Among 8 sheets that contain magnesium, we seek a crystal whose ionisation energy equals 8.292 eV to within 0.100 eV. Candidates are calculated one after the other with r2SCAN, using VASP 6.6.1.

The band gap of each candidate is known from earlier calculations and is listed in the following table.

```
candidate,band gap (eV)
MgGeBr6,2.040
Mg2BrCl3,4.395
Mg2Br3Cl,4.295
MgI2,4.273
MgMnH4O4,1.041
CaMg4ZnCl12,5.585
MgO,3.535
CaMg2Cl6,6.222
```

In earlier results for sheets that contain magnesium, the band gap and the ionisation energy mostly rise together, a larger band gap corresponding to a higher ionisation energy. This trend directs the search.

The first candidate is MgMnH4O4, whose ionisation energy comes out as 2.022 eV. Since the value is too low, the search moves to a larger band gap and takes CaMg2Cl6 (6.222 eV), which yields 8.619 eV. A straight line through the two latest results reaches the target at a band gap near 5.965 eV. With 5.585 eV, CaMg4ZnCl12 is the nearest remaining candidate and gives 8.451 eV. Joining the two most recent results by a straight line indicates a band gap of about 4.982 eV. Among those left, Mg2BrCl3 (4.395 eV) lies nearest and gives 6.993 eV. No match was found. The band gap of the wanted crystal should fall between 4.395 eV and 5.585 eV, judging by the results so far and the guiding rule, and no candidate left untried lies in that interval. Among the crystals computed in four runs, CaMg4ZnCl12 came closest, with 8.451 eV.